# Finding a target longitudinal speed of sound among crystals that contain nickel

Goal: a longitudinal speed of sound of 3.811 km/s, within 0.100 km/s. Candidates: 12 crystals that contain nickel. Method: PBE in SIESTA 5.4.2, one candidate per run.

Earlier calculations give the volume per atom of each candidate:

| candidate | volume per atom (Å³) |
|---|---|
| VNiSi (half-Heusler) | 13.748 |
| ZrNiSn (half-Heusler) | 19.388 |
| NiRu (P4/mmm) | 12.408 |
| AlNi (CsCl type) | 12.154 |
| NiPtSiGe (Pmn2_1) | 14.790 |
| Ni2Cu3 (C2/m) | 11.410 |
| NiS (NiAs type) | 13.461 |
| Ni3Si (Cu3Au type) | 10.770 |
| NiPt3 (Cu3Au type) | 14.557 |
| NiCu2AuSn4 (P3m1) | 19.757 |
| FeNi3 (Cu3Au type) | 11.105 |
| Cd3Ni (Cu3Au type) | 17.602 |

Among crystals that contain nickel, earlier results link volume per atom and longitudinal speed of sound: those with a larger volume per atom mostly have a lower longitudinal speed of sound. This helps us pick.

The first candidate is Ni2Cu3. Its longitudinal speed of sound comes out at 5.275 km/s.

Too high. We move to a larger volume per atom and pick NiPtSiGe, whose volume per atom is 14.790 Å³. This gives 4.719 km/s.

Above the target. Next candidate: Cd3Ni, with a larger volume per atom of 17.602 Å³. Result: 3.830 km/s.

The result is within the tolerance of the target. We have found the crystal.